Screening crystals that contain germanium for a target minimum optical phonon frequency

Which of 11 crystals that contain germanium has a minimum optical phonon frequency of 79 cm⁻¹, within 3 cm⁻¹? The candidates were calculated one at a time with PBEsol in GPAW 26.7.0 to answer this. The table below lists the volume per atom of each candidate, as known from earlier calculations.

| candidate | structure | volume per atom (Å³) |
|---|---|---|
| Si7Ge | I-42m | 20.4 |
| GeSn | wurtzite | 28.4 |
| BaGe2 | CdI2 type | 27.1 |
| SiGe | P2_1/m | 21.4 |
| Ta3Si2Ge4 | C222 | 15.4 |
| Sc3Ge2Cl | P-3m1 | 20.2 |
| Si3Ge5 | P-43m | 21.8 |
| Si2GeSn | P3m1 | 24.1 |
| WSiGe | Cmmm | 14.2 |
| CsNaGeH6 | F-43m | 15.2 |
| NbRuGe | P-6m2 | 15.1 |

Earlier results for crystals that contain germanium show that those with a larger volume per atom mostly have a lower minimum optical phonon frequency, and this guided the choice of candidates. The first calculation, for CsNaGeH6, gives a minimum optical phonon frequency of 115 cm⁻¹. Since the result lies above the target, the next candidate has a larger volume per atom. It is SiGe, at 21.4 Å³, and it gives 77 cm⁻¹. That matches 79 cm⁻¹ within the tolerance, so this crystal is the one being looked for.